Aim: find the thickness of a film with (11-20) faces at which CdO (wurtzite) has a minimum direct gap of 1.05 eV, within 0.04 eV. The runs use r2SCAN in VASP 6.6.1. The crystal structures had been relaxed beforehand with PBEsol. Runs can only be done at 3.6, 5.4, 7.2 and 9.1 Å. Nothing in between is available.

First run at 3.6 Å: 1.65 eV. As the opening run used the end-most setting and the result was too high, the search can only go one way from here. 7.2 Å gave 1.05 eV. That is within the tolerance of the target, so the search stops here after two runs.